# Matching a wanted minimum direct gap within crystals that contain molybdenum

The minimum direct gap of 14 crystals that contain molybdenum is to be calculated with HSE06 in VASP 6.6.1, one candidate at a time, until one meets 2.07 eV within 0.08 eV. All structures had previously been relaxed with r2SCAN+rVV10, a different method from the one used for the properties.

The candidates and their known mean atomic mass are listed below.

```
candidate,structure,mean atomic mass (u)
WMoTeSe3,P-3m1,107
MoTe2,P6_3mc,117
MoSe2,P6_3/mmc,85
MoSn2Se3S3,Cm,74
MoBr6,Im-3m,82
Mo2Te3S,Imm2,101
WMo3Se8,Imm2,92
WMo2Te4Se2,P3m1,116
MoS2,P6_3/mmc,53
MoCl6,Im-3m,44
Mo2Te2SeS,P3m1,93
ZnMoO4,I4_1/a,38
WMo3O12,Amm2,41
Mo4Te6SeS,P3m1,105
```

For crystals that contain molybdenum, earlier results indicate that the minimum direct gap is mostly smaller where the mean atomic mass is higher, and the search made use of this.

For the first candidate, MoCl6, the calculation gives 2.43 eV.

The result is above the target, so MoSn2Se3S3, with a higher mean atomic mass of 74 u, is calculated next and gives 0.40 eV.

The straight line through the last two points reaches the target at a mean atomic mass near 49 u, and MoS2, whose mean atomic mass of 53 u is closest among those left, yields 2.10 eV.

Its value matches the target of 2.07 eV within the tolerance, so this crystal is the one the search was looking for.